We want the band gap of LiBC (P6_3/mmc) to come to 1.261 eV, within 0.050 eV, and ask which thickness of a film with (11-20) faces achieves this. The answer comes from PBE calculations in Quantum ESPRESSO. The choice is restricted to 4.1, 5.5, 6.9 and 8.2 Å, since these are the only settings at which a run can be made.

The first run, at 5.5 Å, gives 0.811 eV. The value is too low, but from one run we cannot tell the direction. So we try 6.9 Å, which gives 1.084 eV.

The result has moved towards the target without reaching it, so we go further, to 8.2 Å, and find 1.228 eV. This meets the tolerance, and no further runs are needed.